Which pressure puts the minimum optical phonon frequency of Li2LaIn (Heusler) at 95.9 cm⁻¹, within 0.5 cm⁻¹? Calculations with PET-OMat-S in UPET 0.3.1 settle it. Runs are only available at 0, 0.5, 1 and 2 GPa.

Starting at 0 GPa: 93.0 cm⁻¹. 0.5 GPa comes next, because the first run sat at the limit of the settings and fell short, leaving only one side. It gives 95.6 cm⁻¹. That meets the target: 0.5 GPa gives 95.6 cm⁻¹, against 95.9 cm⁻¹, after two runs.